The question for SrHfO3 (R-3) is at which biaxial strain in the (0001) plane its volume per atom reaches 14.94 Å³, within 0.03 Å³. I am answering it with r2SCAN calculations in the unnamed plane-wave code. Runs are possible only at -1, 0, +1 and +2 %, so the answer has to come from these settings.

My first calculation was at 0 %. The result is 14.79 Å³.
The value so far was too low. Since stretching a crystal usually gives it more volume, I moved to +1 %, on the side this points to, and obtained 14.96 Å³.
This result lies within the tolerance, and I ended the search at this point.